Calculations with RPBE (SIESTA 5.4.2) were run on one candidate after the other to find which of 10 crystals that contain indium has a mean nearest-neighbour distance of 2.923 Å, with a tolerance of 0.020 Å.

Already available for all candidates is the mean atomic mass, as listed here.

| candidate | structure | mean atomic mass (u) |
|---|---|---|
| AlInSbAs | Pmm2 | 84.6 |
| GaInSbAs | Pmm2 | 95.3 |
| In7Au4Bi | Amm2 | 150.0 |
| AlIn3As4 | Pmm2 | 83.9 |
| Al6InSb7 | R3m | 80.6 |
| GaIn2Sb3 | P3m1 | 110.8 |
| InBP2 | R3m | 46.9 |
| InCuAg2 | P3m1 | 98.5 |
| InCd3As2P | P-6m2 | 90.4 |
| Sc3In2N5 | C2/m | 43.5 |

For crystals that contain indium, earlier results indicate that the mean nearest-neighbour distance is mostly larger where the mean atomic mass is higher. This relation was used to choose candidates.

The search opens with Al6InSb7, whose mean nearest-neighbour distance comes out at 2.730 Å. Since the value is below the target, the next choice is InCuAg2, whose mean atomic mass is higher at 98.5 u. The result is 2.853 Å. A straight line through the last two results puts the target at a mean atomic mass of about 108.7 u. Of the remaining candidates, GaIn2Sb3 comes nearest (110.8 u) and gives 2.827 Å. This step, to GaIn2Sb3, took the result away from the target despite the rule of thumb, and the mean atomic mass is therefore not all that matters. Since the value falls short, a candidate with a higher mean atomic mass comes next. That is In7Au4Bi (150.0 u), which gives 2.923 Å. The search thus ends with this crystal, which meets the target within the tolerance.